**Which number of layers gives Ge2SeS (P2_1/m) the minimum direct gap we want?**

For Ge2SeS (P2_1/m), which number of layers gives a minimum direct gap of 1.389 eV, within 0.010 eV? I find out by running rev-vdW-DF2 calculations in VASP 6.6.1. Keep in mind that the calculations cover just 1, 2, 3 and 4 layers. Values in between were not computed.

At 4 layers, the first result is 1.159 eV. Because the first setting was already the last one available in its direction, a value that is too low leaves me with one side to search. I pick 3 layers and obtain 1.169 eV. The direction is right but the step was not large enough. I continue to 2 layers and obtain 1.285 eV. Still not far enough, although the direction is right. The run at 1 layer gives 1.384 eV. That is close enough to 1.389 eV, and the search ends.